LuAuGe (P6_3mc): setting the density by adjusting the strain along [0001] under uniaxial stress

The aim was a density of 12.05 g/cm³ for LuAuGe (P6_3mc), within 0.01 g/cm³, by adjusting the strain along [0001] under uniaxial stress. All runs were PBE calculations in VASP. I should mention that I'm limited to -1, -0.5, 0, +0.5 and +1 %, and runs at any other setting aren't possible.

Starting at +1 %, I obtained 11.97 g/cm³.

Because stretching a crystal usually lowers its density, a value that is too low tells you which side of the range to search. I therefore went to +0.5 % and got 12.00 g/cm³.

A straight line through the last two runs reaches the target at about −0.33 %. The nearest available setting is −0.5 %, which gave 12.08 g/cm³.

A linear estimate from the last two points puts the target at roughly −0.13 %, so the next run was at 0 %, the closest available setting, giving 12.04 g/cm³.

That falls within the tolerance, so no further runs were needed.